## Maximum zone-centre phonon frequency without LO shift of CsLaCl4 (R-3m) as a function of pressure

Using SevenNet-0 in SevenNet 0.13.0, I searched for the pressure at which CsLaCl4 (R-3m) has a maximum zone-centre phonon frequency without LO shift of 233.98 cm⁻¹, within 2.00 cm⁻¹. Calculations are possible at 0, 1.5, 3, 4.5 and 6 GPa only, and at no other setting.

A first calculation at 0 GPa gives 214.43 cm⁻¹. The first run was at an extreme setting and gave a value that was too low. Only settings on one side of it remain, so I continued with 1.5 GPa, which gives 228.55 cm⁻¹. The change went the right way but fell short. Going further, to 3 GPa, gives 237.65 cm⁻¹. Neither 1.5 GPa nor 3 GPa gives a result within the tolerance, although 233.98 cm⁻¹ lies between the two, and no setting lies between them. I report 3 GPa as the closest, at 237.65 cm⁻¹. A straight line through both results meets 233.98 cm⁻¹ at about 2.4 GPa.